Our goal is a crystal with a maximum zone-centre phonon frequency without LO shift of 846 cm⁻¹, within 20 cm⁻¹, among 11 crystals of two elements. With rev-vdW-DF2 in Quantum ESPRESSO, we calculate one candidate at a time until we find one. To guide the choice, the table below lists the mean atomic mass of each candidate, which is already known.

```json
[
  {"candidate": "GaP", "structure": "P6_3/mmc", "mean atomic mass (u)": 50},
  {"candidate": "MoSe2", "structure": "P6_3/mmc", "mean atomic mass (u)": 85},
  {"candidate": "HfSe2", "structure": "CdI2 type", "mean atomic mass (u)": 112},
  {"candidate": "InAg3", "structure": "Cu3Au type", "mean atomic mass (u)": 110},
  {"candidate": "MoS2", "structure": "P6_3/mmc", "mean atomic mass (u)": 53},
  {"candidate": "ZrO2", "structure": "fluorite", "mean atomic mass (u)": 41},
  {"candidate": "PbI2", "structure": "CdI2 type", "mean atomic mass (u)": 154},
  {"candidate": "B2S3", "structure": "R-3c", "mean atomic mass (u)": 24},
  {"candidate": "PtS2", "structure": "CdI2 type", "mean atomic mass (u)": 86},
  {"candidate": "YPt3", "structure": "Cu3Au type", "mean atomic mass (u)": 169},
  {"candidate": "Bi2O3", "structure": "Fd-3m", "mean atomic mass (u)": 93}
]
```

For crystals of two elements, earlier results suggest that a higher mean atomic mass mostly goes with a lower maximum zone-centre phonon frequency without LO shift. This trend helps us decide which candidate to try next.

We start with Bi2O3, whose maximum zone-centre phonon frequency without LO shift comes out as 593 cm⁻¹. That falls short of the target, so we move to ZrO2, which has a lower mean atomic mass of 41 u. The calculation gives 562 cm⁻¹. The result for ZrO2 moved away from the target, against the rule of thumb, so the mean atomic mass is not all that counts. We continue the search. Because the value is below the target, we look for a lower mean atomic mass and take B2S3 (24 u). Its result is 855 cm⁻¹. That makes this crystal the one sought, and no further candidates need to be checked.